Log: density of K2TaBr6 (Fm-3m) as a function of biaxial strain in the (001) plane

Question for this entry: at which biaxial strain in the (001) plane does the density of K2TaBr6 (Fm-3m) come to 4.494 g/cm³ (within 0.007 g/cm³)? I answer it with PBEsol runs in VASP. My runs have to be done at one of -1.5, -0.75, 0, +0.75 and +1.5 %.

The first run, at 0 %, gives 4.448 g/cm³. The current value is too low, and stretching a crystal usually lowers its density. That points me to -0.75 %, which came out at 4.479 g/cm³.

The last step went the right way but not far enough, so I went further, to -1.5 %. It gives 4.513 g/cm³. Neither -1.5 % nor -0.75 % gets within tolerance of the target, although 4.494 g/cm³ lies between their results and they are adjacent settings. I note -0.75 % as the closest, with 4.479 g/cm³. A straight line through both results crosses 4.494 g/cm³ at about -1.08 %.